The aim is to find the share of Na replaced by Cs that brings the Debye temperature of NaI (rock salt) to 162 K with a tolerance of 3 K. Calculations are carried out at the PBEsol level in VASP. No settings other than 0, 25, 50, 75 and 100 % were included in the calculations.

At 25 %, the first run returns 127 K.

With the result too low and only one point available, the trend cannot be inferred, so we also calculate at 0 %, obtaining 161 K.

The target is reproduced within the tolerance, and the search terminates at this point.